At which strain along [010] under uniaxial stress does the volume per atom of Na2CuF4 (P2_1/c) come to 12.797 Å³? We accept results within 0.006 Å³. The calculations use SevenNet-l3i5 in SevenNet 0.13.0. Only the following settings are possible for the runs: 0, +1, +2 and +3 %.

The first result, at +2 %, is 12.877 Å³.

It is known that stretching a crystal usually gives it more volume. The current value is too high, so the next setting was 0 %. This run gave 12.797 Å³.

This is within the tolerance, and the search is finished.